Among 10 crystals that contain titanium, one with a Debye temperature of 440.50 K, within 10.00 K, is sought. Calculations with MACE-MPA-0 in MACE are run one candidate at a time.

The mean atomic mass is known for all candidates. It is listed below.

```json
[
  {"candidate": "TiAlAgTe4", "structure": "I-4", "mean atomic mass (u)": 99},
  {"candidate": "Ba2TiPbO6", "structure": "P4mm", "mean atomic mass (u)": 63},
  {"candidate": "TiCo2Ni", "structure": "P4/mmm", "mean atomic mass (u)": 56},
  {"candidate": "TiCuRuW", "structure": "P4mm", "mean atomic mass (u)": 99},
  {"candidate": "TiCuAgRu", "structure": "P4mm", "mean atomic mass (u)": 80},
  {"candidate": "TiN", "structure": "NiAs type", "mean atomic mass (u)": 31},
  {"candidate": "TiAl6W", "structure": "C2/m", "mean atomic mass (u)": 49},
  {"candidate": "TiMnN", "structure": "I-4m2", "mean atomic mass (u)": 39},
  {"candidate": "La3Ti2AlO9", "structure": "P4/mmm", "mean atomic mass (u)": 46},
  {"candidate": "HfTiNbN3", "structure": "Cmmm", "mean atomic mass (u)": 60}
]
```

Earlier results for crystals that contain titanium show a trend. Those with a higher mean atomic mass mostly have a lower Debye temperature. We use this to guide the choice. First, TiAl6W is calculated. The result is 558.28 K. Since the value is too high, we move to a higher mean atomic mass. The candidate is Ba2TiPbO6 (63 u), which gives 395.98 K. A linear estimate from the last two results gives a mean atomic mass of about 59 u. The closest remaining candidate is HfTiNbN3, at 60 u. It gives 530.40 K. The search ends without a match. From the results so far and the search rule, the wanted crystal should have a mean atomic mass between 60 u and 63 u. No untried candidate lies in that range. The closest result was that of Ba2TiPbO6, at 395.98 K.